Which biaxial strain in the (0001) plane brings the minimum direct gap of SiGePb2N4 (P3m1) to 2.25 eV? We accept anything within 0.02 eV. To find out, we run HSE06@PBE in GPAW 26.7.0. All structures had already been relaxed with PBE+D3(BJ). The values here were calculated on those structures. Nothing between the listed points is computed. The available settings are -1, 0, +1 and +2 %.

First try: 0 %. That gives 2.19 eV. The value is below the target. We do not yet know the direction, so the next run is at +2 %. That gives 2.34 eV. A linear estimate from the last two points puts the target near +0.8 %. We run at +1 %, the closest available setting. That gives 2.29 eV. The search ends without a match. The results for 0 % and +1 % lie on either side of 2.25 eV. These settings are neighbours, and neither is within the tolerance. +1 % is closest, with 2.29 eV. Between them, a straight line crosses the target at about +0.6 %.